Search over strain along [11-20] under uniaxial stress for SiC (R3m). Goal: mean nearest-neighbour distance = 1.863 Å within 0.001 Å. Runs: PBEsol, VASP. Runs are available only at -3, -1.5, 0, +1.5 and +3 %.

Run 1, at -1.5 %: 1.875 Å. The result is too high, and stretching a crystal usually moves its atoms apart. That points to -3 %, which was run next and gives 1.864 Å. This is within the tolerance around the target of 1.863 Å, so the search ends here after two runs.